## Finding a target effective hole mass among crystals that contain sodium

We search among 13 crystals that contain sodium for one whose effective hole mass equals 2.34 mₑ to within 0.10 mₑ. Each candidate is calculated in turn, using r2SCAN in GPAW.

The minimum direct gap of every candidate is already known from earlier calculations, as the following table shows.

| candidate | structure | minimum direct gap (eV) |
|---|---|---|
| K5NaTe3 | P-62m | 1.6 |
| Na6SbAsO8 | P23 | 3.3 |
| Na2YAgBr6 | Fm-3m | 3.6 |
| NaGaSe2 | R-3m | 1.3 |
| Na2CdSe2O6 | R-3m | 4.4 |
| NaAlTe2 | I-42d | 2.9 |
| NaAsCO | R3m | 3.4 |
| NaTi2BiO6 | R3 | 3.2 |
| Na2TaNbSe6 | R3 | 1.0 |
| NaCNO | R3m | 5.2 |
| NaAgSe | P4/nmm | 0.7 |
| NaS | P6_3/mmc | 1.6 |
| Na2CO3 | C2/m | 4.9 |

Among crystals that contain sodium, a larger minimum direct gap has mostly gone together with a larger effective hole mass in earlier results, and the search uses this to decide which candidate to try.

1. The first candidate is Na2TaNbSe6, and its effective hole mass comes out as 0.75 mₑ.
2. The result falls short of the target. We therefore choose NaAlTe2, with its larger minimum direct gap of 2.9 eV, and the calculation gives 0.52 mₑ.
3. With NaAlTe2, the value moved away from the target rather than toward it. This shows that the minimum direct gap is not the only factor, and the search goes on. Because the last value is too low, the next candidate should have a larger minimum direct gap. Na2CO3, at 4.9 eV, is chosen and yields 3.04 mₑ.
4. If the last two results are joined by a straight line, the target falls at a minimum direct gap of about 4.3 eV. The nearest candidate still available is Na2CdSe2O6, at 4.4 eV, with a result of 4.51 mₑ.
5. The calculation for Na2CdSe2O6 goes against the rule of thumb, since the result moved away from the target. Other factors besides the minimum direct gap matter, but we continue the search. Since the value lies above the target, we turn to a crystal with a smaller minimum direct gap, namely NaTi2BiO6 with 3.2 eV, and obtain 2.29 mₑ.

This is within the tolerance around the target of 2.34 mₑ, so the crystal sought has been found.